Screening crystals of space group Pmm2 for a chosen maximum zone-centre phonon frequency without LO shift

Which of 8 crystals of space group Pmm2 has a maximum zone-centre phonon frequency without LO shift of 121 cm⁻¹, within 20 cm⁻¹? The search answers this by calculating one candidate at a time with MACE-MPA-0 in MACE. The table below lists the known mean atomic mass of each candidate.

| candidate | mean atomic mass (u) |
|---|---|
| Ir8SiGe3 | 148.64 |
| MnCoPdPt | 103.84 |
| In4SbAs2P | 95.23 |
| Zr3Hf4Sn | 138.29 |
| Zr4Hf3Sn | 127.38 |
| Na2Ag2BrCl3 | 56.00 |
| Ba2Ti2SO5 | 48.24 |
| CrMo7N8 | 52.23 |

The choice of candidates is guided by earlier results. For crystals of space group Pmm2, those with a higher mean atomic mass mostly have a lower maximum zone-centre phonon frequency without LO shift. The search starts with Ba2Ti2SO5. The result is 720 cm⁻¹. The result is too high. So the search turns to a higher mean atomic mass. The choice is Zr3Hf4Sn, at 138.29 u. Its result is 127 cm⁻¹. Zr3Hf4Sn meets the target with 127 cm⁻¹. The search took two runs.